We search 8 films with (110) faces for an ionisation energy of 4.17 eV, within 0.09 eV, calculating one candidate at a time with PBEsol in GPAW 26.7.0 with local orbitals. All structures were taken after a relaxation with r2SCAN. Previous calculations supply the following values of band gap:

<table>
<tr><th>candidate</th><th>crystal structure</th><th>film</th><th>band gap (eV)</th></tr>
<tr><td>SiGe(110)</td><td>zinc blende</td><td>11.7 Å, H-capped</td><td>0.98</td></tr>
<tr><td>BAs(110)</td><td>zinc blende</td><td>8.4 Å</td><td>0.46</td></tr>
<tr><td>SnPbTe2(110)</td><td>P4/mmm</td><td>9.5 Å</td><td>0.40</td></tr>
<tr><td>SiO2(110)</td><td>C222_1</td><td>13.1 Å</td><td>2.17</td></tr>
<tr><td>Ta2O5(110)</td><td>C2/c</td><td>9.1 Å</td><td>2.89</td></tr>
<tr><td>CdGeP2(110)</td><td>I-42d</td><td>6.1 Å</td><td>0.63</td></tr>
<tr><td>MgGeP2(110)</td><td>I-42d</td><td>4.1 Å</td><td>1.38</td></tr>
<tr><td>Ba2YNbO6(110)</td><td>Fm-3m</td><td>6.0 Å</td><td>2.32</td></tr>
</table>

Among films with (110) faces, a larger band gap has mostly gone with a higher ionisation energy in earlier results, and the search uses this.

For Ba2YNbO6(110), calculated first, the result is 5.05 eV.

This is too high, so a crystal with a smaller band gap is next: SiGe(110), with 0.98 eV. It gives 4.32 eV.

Based on a straight line through the last two values, the target lies at a band gap of approximately 0.70 eV. The closest candidate not yet calculated is CdGeP2(110), at 0.63 eV, and its result is 5.37 eV.

Contrary to the expectation from its band gap, CdGeP2(110) is further from the target. We continue with this in mind. To lower the result, we choose SnPbTe2(110), whose band gap of 0.40 eV is smaller. The calculation gives 4.17 eV.

With a value this close to the target of 4.17 eV, this crystal is the answer, found after four runs.